At what shear strain between [0001] and [1-100] does the mean nearest-neighbour distance of BiTe (P-3m1) reach 3.086 Å, within 0.001 Å? We answer this with calculations using PBE+D3(BJ) in VASP 6.6.1. Only the following settings are available for runs: 0, +1.5, +3 and +4.5 %.

At 0 %, the starting point, the result is 3.102 Å.

The result at the extreme setting exceeds the target, which leaves settings on a single side. Of these, +3 % is the next to run, and it returns 3.086 Å. This result is close enough to the target of 3.086 Å, and we stop here after two runs.